**Which of the crystals that contain hafnium has the formation energy we need**

The question was which of 11 crystals that contain hafnium has a formation energy of -0.750 eV/atom, to within 0.100 eV/atom. I calculated the formation energy for one candidate at a time with PBE in Quantum ESPRESSO 7.5. The table below lists each candidate together with its mean atomic mass, known beforehand.

```
candidate	mean atomic mass (u)
ZrHf3TiN5 (Imm2)	74
HfSiO4 (Ima2)	45
HfSnO4 (P2_1/c)	60
Hf3Ti5N8 (P4mm)	55
Hf2Pb2P3Cl3 (P-6m2)	97
Hf3BC2 (I4/mmm)	95
HfH2 (fluorite)	60
Hf2Ti3C2N3 (Imm2)	57
Hf4N3 (I4/mmm)	108
NaLaHfTiO6 (F-43m)	48
Hf2MoSiN4 (P4mm)	67
```

Past results for crystals that contain hafnium show the mean atomic mass and formation energy rising together for the most part, with a higher mean atomic mass generally meaning a higher formation energy. That shaped the order of the search.

The first candidate was Hf3Ti5N8, with a formation energy of -1.714 eV/atom. Since the result is below the target, I picked ZrHf3TiN5, whose mean atomic mass is higher, at 74 u. It came out at -1.722 eV/atom. The value for ZrHf3TiN5 moved away from the target rather than towards it, a sign that the mean atomic mass alone doesn't decide things. With the result too low, I turned to Hf2Pb2P3Cl3, which has a higher mean atomic mass (97 u), and obtained -0.602 eV/atom. A linear estimate based on the last two runs points to a mean atomic mass of about 94 u, so I took Hf3BC2, whose mean atomic mass of 95 u is the nearest remaining. It gave -0.789 eV/atom. This crystal fits the target, so no further candidates needed checking.